# Adjusting the pressure to set the mean nearest-neighbour distance of Ti4CdP4S (I4/mmm)

The target is a mean nearest-neighbour distance of 2.3735 Å for Ti4CdP4S (I4/mmm), with a tolerance of 0.0070 Å. We vary the pressure and calculate each setting with MACE-MPA-0 in MACE 0.3.16. Only the settings 0, 4, 8 and 16 GPa can be computed, and the search is restricted to these values.

Our starting point is 0 GPa, which gives 2.4280 Å.

The result so far is too high, and pressure usually brings the atoms closer together. On that basis the search continues with 8 GPa, which returns 2.3880 Å.

The result moved toward the target without reaching it. Going further, to 16 GPa, gives 2.3533 Å.

The search ends without a match. The target of 2.3735 Å falls between the results for 8 GPa and 16 GPa, which are neighbours among the available settings, yet both miss it by more than the tolerance. Of the two, 8 GPa comes closest at 2.3880 Å. Interpolating linearly, the target would be reached at about 11.3 GPa.

All runs from this section are summarised below, listed in the order in which they were done.

| pressure (GPa) | mean nearest-neighbour distance (Å) |
|---|---|
| 0 | 2.4280 |
| 8 | 2.3880 |
| 16 | 2.3533 |